# Finding the pressure at which TiSi2 (Fddd) has a desired volume per atom

To establish the pressure at which the volume per atom of TiSi2 (Fddd) equaled 13.60 Å³ to within 0.03 Å³, a series of MACE-MPA-0 calculations was run in MACE. Only the settings 0, 2, 4 and 6 GPa were available for the calculations.

At 0 GPa, the initial run resulted in 14.00 Å³. The result was too high, so the next setting was taken on the side indicated by the relation that pressure lowers the volume per atom. 2 GPa was then calculated, giving 13.79 Å³. Drawing a straight line through the last two points gave an estimate of about 3.8 GPa. The nearest available setting was 4 GPa, which gave 13.60 Å³. This met the target of 13.60 Å³ within the tolerance, completing the search after three runs.